The thickness of a film with (11-20) faces is varied for Li3LaSeC (P3m1). The aim is a minimum direct gap of 1.02 eV, with a tolerance of 0.03 eV. Quantum ESPRESSO 7.5 computes each run with PBEsol. A separate relaxation with PBE gave the crystal structures. Only the following settings can be computed: 4, 6.1, 8.1 and 10.1 Å.

A run at 4 Å comes first. It returns 0.64 eV.

An extreme setting was tried first. The value there is too low. Only one direction is left open. Setting 8.1 Å is run next. It yields 1.15 eV.

The runs at 4 Å and 8.1 Å lie on either side of the target. A run at 6.1 Å, between them, follows. It returns 1.00 eV.

This is within the tolerance. The search ends.